The question is which of 13 crystals that contain calcium has a formation energy of -1.13 eV/atom, within 0.10 eV/atom. The formation energy is calculated for one candidate at a time with PBEsol in VASP.

The candidates are listed below together with their mean atomic mass, which is known in advance.

| candidate | structure | mean atomic mass (u) |
|---|---|---|
| CaCl2 | Pnnm | 37 |
| CaHfN2 | I4_1/amd | 62 |
| CaMgGe | half-Heusler | 46 |
| CaZn2CdO4 | P3m1 | 43 |
| Ca2Hf2GeCl5 | Immm | 69 |
| Sr2Ca2Al6O13 | Fmm2 | 27 |
| CaFe2As2 | I4/mmm | 60 |
| CaFeSO | P6_3mc | 36 |
| Ca3LaTa3O12 | R3m | 52 |
| CaHfAs2 | R-3m | 92 |
| CaZnGe2O6 | P4/mmm | 35 |
| Ba2SrCa3Hg4 | Pm | 128 |
| CaMg2Bi2 | P-3m1 | 101 |

In earlier results for crystals that contain calcium, the formation energies and mean atomic masses mostly rise together: a higher mean atomic mass goes with a higher formation energy. The search draws on this.

1. The first crystal taken up is CaMg2Bi2, and its formation energy is found to be -0.57 eV/atom.
2. As the value is too high, a candidate with a lower mean atomic mass is selected, namely CaHfAs2, with 92 u. Its result is -1.16 eV/atom.

This lies within the tolerance, and the crystal is accordingly the one being looked for.